The search concerned Sr2TaBiO6 (R-3): at which biaxial strain in the (0001) plane would its volume per atom be 15.065 Å³, within 0.030 Å³? It was carried out with PBEsol in VASP. No settings other than 0, +1, +2 and +3 % could be used for the runs.

The first run, at +1 %, gave 14.881 Å³. So far the result had been too low. It is known that stretching a crystal usually gives it more volume. The search therefore moved to +2 %, and this gave 15.063 Å³. The result was therefore close enough to the target of 15.065 Å³, and no further runs were made.